Which biaxial strain in the (001) plane brings the minimum optical phonon frequency of NbAs (I4_1md) to 150.5 cm⁻¹? We accept results within 0.4 cm⁻¹. Each run is done with GPAW at the PBEsol level. Runs can be done at -2, -1, 0, +1 and +2 % and nowhere else. Any answer has to come from one of these settings.

The first run, at +2 %, gives 141.9 cm⁻¹. The opening run used one end of the settings. Its value is below what we want. Only the settings on one side can help now. With +1 %, the result is 143.1 cm⁻¹. The last step went the right way but not far enough. The next run is further on, at 0 %. It gives 148.6 cm⁻¹. We moved in the right direction but fell short. So we go on to −1 %. The result is 148.8 cm⁻¹. Right direction, too short a step. A run at −2 % gives 150.7 cm⁻¹. The result falls within the tolerance. The search is done, with five runs in total.